# Screening crystals that contain sulfur for a chosen Fermi velocity

Our goal is a crystal with a Fermi velocity of 5.398 ×10⁵ m/s, allowing 0.300 ×10⁵ m/s either way. There are 9 crystals that contain sulfur to choose from, and each calculation, done with PBE in CP2K 2026.2, covers one of them. The candidates and their known mean atomic mass are as follows.

\begin{tabular}{lr}
\hline
candidate & mean atomic mass (u) \\
\hline
NaVS2 (P-3m1) & 34.51 \\
CdPtS2 (P4/mmm) & 92.90 \\
Ni2TeS (P-6m2) & 69.26 \\
Mn2TeS (R3m) & 67.38 \\
Ti2SeS (P-6m2) & 51.69 \\
ZnSnSeS (P4/mmm) & 73.78 \\
SrFeSO (Pmmm) & 47.88 \\
GaTlSeS (P4/mmm) & 96.28 \\
Zr2SN (P4/mmm) & 57.13 \\
\hline
\end{tabular}

Earlier results for crystals that contain sulfur show that those with a higher mean atomic mass mostly have a higher Fermi velocity. We use this to guide the choice.

We start with CdPtS2, which gives 8.720 ×10⁵ m/s.

Since the result exceeds the target, the next candidate has a lower mean atomic mass. This is Mn2TeS (67.38 u), which gives 1.547 ×10⁵ m/s.

A linear estimate from the last two results suggests a mean atomic mass of roughly 81.08 u. We take ZnSnSeS, whose mean atomic mass of 73.78 u is nearest, and get 8.154 ×10⁵ m/s.

Using a linear estimate through the last two points, we aim for a mean atomic mass of about 71.11 u. That leads us to Ni2TeS, with 69.26 u, and the result is 3.799 ×10⁵ m/s.

At this point the exercise has a clear outcome. Following the rule, the wanted crystal should have a mean atomic mass from 69.26 u to 73.78 u, but no untried candidate lies in that interval. Of the crystals we did compute, Ni2TeS came nearest, with 3.799 ×10⁵ m/s. In all, the search took four runs.